Selection of a crystal from crystals of space group I-42m that contain oxygen by its minimum direct gap

The question is which of 10 crystals of space group I-42m that contain oxygen has a minimum direct gap of 1.02 eV, within 0.09 eV. The minimum direct gap is calculated with RPBE in GPAW 26.7.0, one candidate at a time. Before these calculations, all structures were relaxed with PBEsol.

The table lists the known mean atomic mass of each candidate.

\begin{tabular}{lr}
\hline
candidate & mean atomic mass (u) \\
\hline
LiLaSn2O6 & 47.9 \\
NaScZr2O6 & 34.6 \\
RbLaSn2O6 & 55.8 \\
CsLaSn2O6 & 60.5 \\
ScZr2AgO6 & 43.1 \\
ScZr2CuO6 & 38.7 \\
AgIO4 & 49.8 \\
LiScZr2O6 & 33.0 \\
NaLaSn2O6 & 49.5 \\
KLaZr2O6 & 45.6 \\
\hline
\end{tabular}

Guide for the search: earlier results for crystals of space group I-42m that contain oxygen. In these, the minimum direct gap is mostly smaller where the mean atomic mass is higher.

1. Run 1: ScZr2AgO6. Result: 2.23 eV.
2. Since the value is too high, AgIO4 follows. Its mean atomic mass of 49.8 u is higher. The calculation gives 0.97 eV.

The condition is fulfilled by this crystal. No further candidates are examined.